Picking one of the lead-doped crystals to match a change in volume per atom

Among 10 lead-doped crystals, I searched for a change in volume per atom of 1.75 % within 0.20 %, running r2SCAN in VASP 6.6.1 for one candidate at a time.

Earlier calculations give the following distances to the site's neighbours for the candidates:

\begin{tabular}{lrrr}
\hline
candidate & crystal structure & defect & mean distance to neighbours (Å) \\
\hline
AlPt3 & Cu3Au type & Pb-doped, cell of 32 atoms & 2.8587 \\
AlPd & CsCl type & Pb-doped, cell of 32 atoms & 2.8080 \\
Pt & fcc & Pb-doped, cell of 27 atoms & 2.8240 \\
AlAgO2 & R-3m & Pb-doped, cell of 28 atoms & 2.2187 \\
Al3InP4 & P-4m2 & Pb-doped, cell of 32 atoms & 2.6818 \\
Al2B3N5 & R3m & Pb-doped, cell of 40 atoms & 2.1282 \\
MnGa2S4 & I-4 & Pb-doped, cell of 35 atoms & 2.6680 \\
K2NaAlF6 & Fm-3m & Pb-doped, cell of 40 atoms & 2.4172 \\
TaB2 & P6/mmm & Pb-doped, cell of 24 atoms & 2.5821 \\
Ga3In2As5 & R3m & Pb-doped, cell of 30 atoms & 2.7278 \\
\hline
\end{tabular}

Earlier results for lead-doped crystals show that those with a larger distance to the site's neighbours mostly have a smaller change in volume per atom. That guides the choice here.

1. The calculated change in volume per atom of Pb-doped MnGa2S4, the first candidate, is 3.10 %.
2. Above target, so the next candidate has a larger distance to the site's neighbours: Pb-doped Pt at 2.8240 Å. It gives 1.64 %.

This crystal meets the target within the tolerance. Total: two runs.